# A target volume per atom among crystals of space group Cm

The task is to find, among 11 crystals of space group Cm, a crystal with a volume per atom of 10.6 Å³, to within 0.6 Å³. Each candidate is calculated separately with PBEsol in VASP 6.6.1. The mean atomic mass needs no new calculation. Its values for all candidates are:

```json
[
  {"candidate": "GaAl3N4", "mean atomic mass (u)": 25.8},
  {"candidate": "Zr2HfTiO8", "mean atomic mass (u)": 44.7},
  {"candidate": "SiSn2C", "mean atomic mass (u)": 69.4},
  {"candidate": "Mg2SnSe2O2", "mean atomic mass (u)": 51.0},
  {"candidate": "AlGa4BP6", "mean atomic mass (u)": 41.9},
  {"candidate": "Ga5In2Sb5P2", "mean atomic mass (u)": 89.2},
  {"candidate": "PtTeS", "mean atomic mass (u)": 118.2},
  {"candidate": "Ga4InP5", "mean atomic mass (u)": 54.9},
  {"candidate": "Mn2ZnCdTe4", "mean atomic mass (u)": 99.8},
  {"candidate": "InB2AsN2", "mean atomic mass (u)": 39.9},
  {"candidate": "Cd5HgSe3S3", "mean atomic mass (u)": 91.3}
]
```

Within crystals of space group Cm, earlier results show that the volume per atom is mostly larger when the mean atomic mass is higher. Candidates are chosen with this in mind.

For Cd5HgSe3S3, the first candidate, the calculation gives 26.6 Å³.

The result exceeds the target. We pick a crystal with a lower mean atomic mass, GaAl3N4 at 25.8 u, and obtain 10.7 Å³.

This crystal is the one that was looked for, and the search ends.